Searching among sheets that contain silicon for a chosen electron affinity

The question here is which of 10 sheets that contain silicon has an electron affinity of 3.29 eV, within 0.09 eV. The electron affinity is calculated with rev-vdW-DF2 in VASP 6.6.1, one candidate at a time.

The table below lists the band gap of each candidate, taken from earlier calculations.

```
candidate          form  band gap (eV)
SiH            5 layers           2.01
CdSiCl6    single layer           3.72
SiP        single layer           1.91
InSiTe3        3 layers           0.42
ScSiTe3    single layer           0.56
MoSiH4N2       2 layers           1.73
GeSiO3         2 layers           3.21
SiC        single layer           2.50
CrSiTe3        2 layers           0.45
Si3H           2 layers           0.88
```

Earlier results for sheets that contain silicon show that those with a larger band gap mostly have a smaller electron affinity. This guides the choice of the next candidate.

The first candidate is ScSiTe3, and its electron affinity comes out as 4.90 eV. The result is too high. Following the rule of thumb, we pick SiC, which has a larger band gap of 2.50 eV, and obtain 2.66 eV. Following a straight line through the previous two results leads to a band gap of about 1.95 eV, so the next candidate is SiP, at 1.91 eV. It gives 4.09 eV. Joining the two most recent results by a straight line, the target should lie at a band gap of roughly 2.24 eV. We therefore try SiH (2.01 eV) and obtain 3.32 eV. This is the crystal we wanted, and the search ended after four runs.